**Matching a set electron affinity within a group of films with (10-10) faces**

The search looks among 11 films with (10-10) faces for one with an electron affinity of 3.765 eV, within 0.070 eV. Each candidate is calculated in turn with HSE06@PBE in GPAW. All structures were first relaxed with r2SCAN. The values were then calculated on these structures. Earlier calculations give the band gap of each candidate. The table below lists them.

```
candidate         crystal structure              film  band gap (eV)
Cd2SeS(10-10)                P6_3mc             7.3 Å            1.9
Pb6Te5Se(10-10)               P-3m1             3.9 Å            0.9
SiGe(10-10)                  P6_3mc  13.6 Å, H-capped            1.2
CdPbSeS(10-10)               P6_3mc             7.1 Å            2.3
Ga6SbAs5(10-10)                P31m            18.2 Å            1.3
AlGa5N6(10-10)                 P31m             9.5 Å            3.3
MgCd5SeS5(10-10)               P31m            18.6 Å            2.5
AlN(10-10)                 wurtzite            13.6 Å            4.0
InP(10-10)                 wurtzite            10.8 Å            1.6
Al2GaB3N6(10-10)               P31m            12.8 Å            3.7
Mg2SnS3(10-10)                P-3m1             6.6 Å            3.0
```

Earlier results for films with (10-10) faces suggest a rule. A larger band gap mostly comes with a smaller electron affinity. Candidates were chosen with this in mind. The first calculation, for Mg2SnS3(10-10), gives 3.272 eV. The value is too low. The search moves to a smaller band gap. CdPbSeS(10-10), with 2.3 eV, gives 3.489 eV. The last two results define a straight line. It reaches the target near a band gap of 1.4 eV. Ga6SbAs5(10-10), with 1.3 eV, is closest. It yields 3.757 eV. At 3.757 eV, Ga6SbAs5(10-10) meets the target of 3.765 eV. This took three runs in all.